Strain along [100] under uniaxial stress needed for a given density in Na2LaYO4 (C2/m)

This search varies the strain along [100] under uniaxial stress for Na2LaYO4 (C2/m). The target is a density of 4.807 g/cm³, give or take 0.005 g/cm³. The calculations use PBEsol in SIESTA. Runs are possible only at -3, -2, -1 and 0 %.

The first run, at −1 %, gives 4.736 g/cm³. The current value is too low. The next setting follows from physics, because stretching a crystal usually lowers its density. We choose −2 %. It yields 4.771 g/cm³.

By a linear estimate, the target lies at about −3.0 %. The next run is at −3 %, the nearest available setting. It yields 4.806 g/cm³. The tolerance is met, so the search ends. It took three runs in total.